The question addressed here is the strain along [010] under uniaxial stress needed for the density of W3MoO12 (Pmm2) to reach 6.24 g/cm³ within 0.01 g/cm³. It is answered by PBEsol calculations run in the unnamed code. Calculations are available only at -3, -1.5, 0, +1.5 and +3 %.

The initial run is made at 0 % and gives 6.27 g/cm³.

It is known that stretching a crystal usually lowers its density. Given a result that is too high, the search continued with +1.5 %, which gave 6.24 g/cm³.

This meets the target 6.24 g/cm³ within the tolerance, and no further run is needed.